Which of 12 point defects in crystals that contain sulfur has a change in volume per atom of 2.00 %, to within 0.20 %? Each candidate is calculated in turn with PBE+D3(BJ) in VASP. For reference, the table below lists the distance to the site's neighbours of every candidate from previous calculations.

| candidate | crystal structure | defect | mean distance to neighbours (Å) |
|---|---|---|---|
| Sn4Se3S5 | P3m1 | 8.33% Bi | 2.83 |
| Zr2Hf3Te5S5 | P3m1 | 16.7% Sc | 2.53 |
| TaSeS | P3m1 | 6.25% As | 2.63 |
| Pd3P2S8 | P-3m1 | Si-doped, cell of 26 atoms | 2.14 |
| NbWMo2S8 | Pmm2 | I-doped, cell of 24 atoms | 2.74 |
| PtSnS4 | P2/m | 6.25% As, −2.25% biaxial strain in the (001) plane | 2.64 |
| HfTiSe2S2 | P-3m1 | Nb-doped, cell of 24 atoms | 2.60 |
| GaInSeS | P3m1 | 25% As | 2.73 |
| WMo2Se3S3 | Cm | Sb-doped, cell of 27 atoms | 2.73 |
| In4Te2SeS | P3m1 | Sb-doped, cell of 32 atoms | 2.80 |
| V2W2SeS7 | Pm | 14.3% Cl | 2.41 |
| Sn4SeS7 | Pm | N-doped, cell of 24 atoms | 2.22 |

Among point defects in crystals that contain sulfur, a larger distance to the site's neighbours has mostly gone with a larger change in volume per atom in earlier results. The search uses this to pick the next candidate.

V2W2SeS7 with 14.3% Cl is tried first and gives 0.16 %.

The result falls short of the target, so a crystal with a larger distance to the site's neighbours is needed. PtSnS4 with 6.25% As, with 2.64 Å, gives 0.70 %.

This is too low, so a crystal with a larger distance to the site's neighbours is tried next: Sb-doped In4Te2SeS, whose distance to the site's neighbours is 2.80 Å. It gives 1.89 %.

The search is complete after three runs, as this is the crystal sought.